The band gap across crystals that contain sulfur and how to hit a target

This section looks for a crystal among 12 crystals that contain sulfur whose band gap is 5.55 eV, give or take 0.20 eV. Candidates are calculated one by one with PBE0@PBE in GPAW 26.7.0. The geometries were taken from an earlier relaxation carried out with PBE.

Below we list the mean atomic mass, which is already available for all candidates.

| candidate | structure | mean atomic mass (u) |
|---|---|---|
| HfSO | P2_13 | 75.5 |
| Mg4Al6SO12 | I-43m | 21.0 |
| Pb3TeSeS | Imm2 | 143.4 |
| Cd2PbSe2S | Imm2 | 103.7 |
| Ge3TeSeS | Cm | 76.1 |
| TlReS4 | I4_1/amd | 86.5 |
| MgZnCd2Se2S2 | Fmm2 | 67.1 |
| NaLi2AgS2 | P-4m2 | 34.8 |
| Pb6SeS5 | P-3m1 | 123.5 |
| SiGeSnS6 | Cc | 45.8 |
| K2S3 | Cmc2_1 | 34.9 |
| Ca4Al6SO12 | I-43m | 23.8 |

For crystals that contain sulfur, a higher mean atomic mass has mostly gone along with a smaller band gap in earlier results. That trend guides which candidate to try.

The first candidate is HfSO, with a band gap of 4.83 eV. Too low, so a lower mean atomic mass is called for. The next choice is SiGeSnS6, at 45.8 u, and it yields 3.36 eV. Contrary to expectation, SiGeSnS6 takes us further from the target. The mean atomic mass is evidently not the whole story, and the search continues. With the result below the target, we try Mg4Al6SO12, whose mean atomic mass of 21.0 u is lower. Its result is 6.03 eV. A linear estimate through the two most recent results gives a mean atomic mass of about 25.5 u. Of the candidates still available, Ca4Al6SO12 lies nearest at 23.8 u, and its result is 5.53 eV. That makes it the crystal the search was after, and it ends after four runs.